Among 11 crystals of space group Cmc2_1 that contain nitrogen, we seek a formation energy of −0.9251 eV/atom, within 0.0500 eV/atom. Each trial is one PET-OMAD-S calculation in UPET.

The candidates, with their known mean atomic mass:

```
candidate	mean atomic mass (u)
Ga3AsN2	52
AlGa2N3	35
Al3As2N	41
ScAl2N3	23
AlB2N3	15
Ta2CN	97
AlIn2N3	50
In3P2N	70
WMo2N3	70
GaIn2N3	57
Sc2AlN3	26
```

Guide: in earlier results for crystals of space group Cmc2_1 that contain nitrogen, the formation energy is mostly higher where the mean atomic mass is higher. We start with Sc2AlN3: −1.7246 eV/atom. To bring the value up, we choose a higher mean atomic mass. GaIn2N3 has 57 u and gives −0.2034 eV/atom. The last two results, on a straight line, meet the target at a mean atomic mass of about 42 u. Nearest among those left: Al3As2N, 41 u, giving −0.6642 eV/atom. A straight line through the last two results puts the target at a mean atomic mass of about 32 u. Of the crystals left, AlGa2N3 comes nearest (35 u), and it gives −0.9054 eV/atom. Its value matches −0.9251 eV/atom within the tolerance, so this is the crystal looked for.